For FeNi3 (I4/mmm), we search for the strain along [110] under uniaxial stress that gives a volume per atom of 11.14 Å³ within 0.01 Å³, calculating each setting with MACE-MPA-0 in MACE. Keep in mind that calculations are available only at -0.75, 0, +0.75 and +1.5 %, so the answer has to be one of these settings.

The first run, at 0 %, gives 11.18 Å³.

So far the result is too high. Recall that stretching a crystal usually gives it more volume. Following that, we try -0.75 % next and obtain 11.14 Å³. This is within the tolerance, so the search stops here.